## Matching a desired bulk modulus within a set of crystals of space group Fm-3m

Which of 15 crystals of space group Fm-3m reaches a bulk modulus of 30 GPa, within 5 GPa? To answer this, I computed the bulk modulus of one candidate at a time with PET-MAD-S 1.6 in UPET 0.3.1. Earlier calculations provide the volume per atom for each of the candidates. These values are collected in the table below.

| candidate | volume per atom (Å³) |
|---|---|
| LaSc3 | 27.4 |
| K2SnI6 | 42.6 |
| Cs2CdPbF6 | 20.0 |
| Rb2PtI6 | 40.5 |
| SrGeF6 | 18.7 |
| Nb3Al | 17.5 |
| Cs2CdPbCl6 | 32.6 |
| K2AgWCl6 | 26.5 |
| Sr3In | 39.4 |
| Mg2CuAuF6 | 11.8 |
| Cs2CdPbI6 | 46.4 |
| CsKMg2F6 | 13.8 |
| Nb3W | 17.6 |
| Cs2CdPbBr6 | 37.7 |
| Cs2SnI6 | 44.9 |

I chose candidates using a trend seen in earlier results for crystals of space group Fm-3m: those with a larger volume per atom mostly have a lower bulk modulus.

My first calculation was for Cs2SnI6, giving 10 GPa. This is too low, so I turned to a crystal with a smaller volume per atom: Sr3In, whose volume per atom is 39.4 Å³. It gave 20 GPa. A straight line through the last two results puts the target at a volume per atom of about 33.9 Å³. Of the remaining candidates, Cs2CdPbCl6 comes closest, at 32.6 Å³, and it gave 29 GPa. With this result inside the tolerance, I identified this crystal as the one sought.